We seek the isotropic strain at which KBr (rock salt) attains a band gap of 4.26 eV to within 0.01 eV, determining it through PBEsol calculations in the unnamed code. In practice this question can only be addressed at -3, -2.5, -2, -1.5, -1, -0.5, 0, +0.5, +1, +1.5, +2, +2.5 and +3 %, since these are the only settings at which runs are possible.

A calculation at 0 % provides the starting value of 4.34 eV. This value is too high, and since a single run cannot show which direction to take, a second run is made at +1.5 %, giving 4.23 eV.

Linear estimation from the two most recent results places the target near +1.09 %. The closest setting on offer is +1 %, where the result is 4.27 eV. As this result falls within the tolerance around the target of 4.26 eV, the search stopped at this point.